**Targeting a given band gap within crystals that contain indium**

Calculations with rSCAN in GPAW 26.7.0 were performed for one candidate at a time, to identify which of 15 crystals that contain indium has a band gap of 1.815 eV within 0.100 eV. Atomic positions and cell parameters were taken from earlier relaxations with PBEsol. Known values of the mean atomic mass for the candidates are as follows.

```
candidate   structure  mean atomic mass (u)
ScAlIn2O6          R3                  39.8
GaInAsN          P3m1                  68.4
In4Au            C2/m                 131.2
AlGaIn2Sb4       Pmm2                 101.7
ScInO3            R32                  41.6
Al3InSb4        P-43m                  85.4
Ga3InAs3P          Pm                  72.5
Al3Ga2InP6         Cm                  43.4
InAlSb2         P-4m2                  96.3
InCuTe2          R-3m                 108.4
In4Sb2AsP          Pm                 101.1
AlInP2          P-4m2                  50.9
GaInSe2        Pmn2_1                  85.6
In3Sb2As         Imm2                 110.5
ScGa2InO6          Cm                  39.5
```

Within crystals that contain indium, earlier results link a higher mean atomic mass to a smaller band gap in most cases. The candidates were chosen on this basis.

Starting with AlGaIn2Sb4, the band gap comes out as 0.522 eV. The value lies below the target. Ga3InAs3P, whose mean atomic mass is lower at 72.5 u, was calculated next and gives 0.630 eV. This is below the target, so a crystal with a lower mean atomic mass was chosen next: Al3Ga2InP6, whose mean atomic mass is 43.4 u. It gives 1.810 eV. With this result within the tolerance, the search is complete. It required three runs.